## Finding the thickness of a film with (001) faces that gives Nb (bcc) a chosen mean nearest-neighbour distance

Our goal: tune the thickness of a film with (001) faces until the mean nearest-neighbour distance of Nb (bcc) comes to 2.7346 Å, to within 0.0030 Å. Each run is a PBEsol calculation done in the unnamed code. The settings we can run are 4.9, 8.2, 11.4 and 14.7 Å, and those are the only ones available to us.

At 4.9 Å, our first calculation comes out at 2.7165 Å. Starting at the edge of the available settings gave a value below what we want. Nothing lies past that edge, so the search can only continue inward, with 8.2 Å. That run gives 2.7340 Å. This result is close enough to the target of 2.7346 Å, which ends the search.